Question: at what share of Te replaced by S is the formation energy of Sc4Te5Se (single layer) equal to -1.555 eV/atom, within 0.030 eV/atom? Method: MACE-MPA-0 calculations with MACE 0.3.16. Keep in mind that runs can be done at 0, 20, 60, 80 and 100 % and nowhere in between.

A first run at 20 % gives -1.248 eV/atom. That is too high, and one run does not show which way to go, so we try 60 %. It gives -1.452 eV/atom. A straight line through the last two runs reaches the target at about 80 %. The nearest available setting is 80 %, which gives -1.563 eV/atom. This is within the tolerance, so the search stops here.